# Identifying a crystal with a given formation energy among crystals of space group C2

The target is a formation energy of -1.2190 eV/atom ± 0.1000 eV/atom. Among 10 crystals of space group C2, candidates are calculated one by one using PBE (VASP). From earlier calculations, the candidates have the following mean nearest-neighbour distances:

```
candidate,mean nearest-neighbour distance (Å)
Zr3Si2GeN8,1.8199
Zr6NbGeO16,1.9910
Sc2TaNbO8,1.9464
ScInSiGeO7,1.7750
Hf3WSi2,2.6470
MgTi2Hg3Se8,2.4935
MgHfSi2O7,1.7168
Na6TeSCl2,2.7364
RbTlBi2O4,2.2847
ZrHfTi2Si4Ge4,2.6472
```

Previous results for crystals of space group C2 establish a tendency for the formation energy to be higher where the mean nearest-neighbour distance is larger. The search makes use of this.

The search starts with Sc2TaNbO8: -3.1054 eV/atom.

The value falls short of the target. ZrHfTi2Si4Ge4, whose mean nearest-neighbour distance is larger at 2.6472 Å, is calculated next. It gives -0.4575 eV/atom.

The last two points, taken as linear, give a mean nearest-neighbour distance of about 2.4457 Å for the target. The nearest remaining candidate, MgTi2Hg3Se8 with 2.4935 Å, gives -0.6215 eV/atom.

From a linear fit to the last two results, the target corresponds to a mean nearest-neighbour distance near 1.9335 Å. Zr6NbGeO16, at 1.9910 Å, is calculated next: -3.0683 eV/atom.

Linear estimate: mean nearest-neighbour distance of about 2.3708 Å. Among the remaining candidates, RbTlBi2O4 (2.2847 Å) is nearest and yields -1.1552 eV/atom.

This crystal meets the criterion. The search ends after five runs.